# Which strain along [110] under uniaxial stress gives B2TeS2 (I4_1md) the wanted density

The task was to set the strain along [110] under uniaxial stress so that B2TeS2 (I4_1md) had a density of 4.234 g/cm³, within 0.004 g/cm³. Calculations with PBE in Quantum ESPRESSO 7.5 answered it. The answer had to come from runs at -3.6, -2.4, -1.2 and 0 %. Those were the only settings allowed.

The search began at 0 %, which gave 4.144 g/cm³.

The current value was too low. The next step followed from the fact that stretching a crystal usually lowers its density. We chose −1.2 %. It gave 4.174 g/cm³.

The linear estimate from the last two runs was about −3.6 %. The nearest setting we could use was −3.6 %. There the value was 4.232 g/cm³.

That met the tolerance. The search was over after three runs.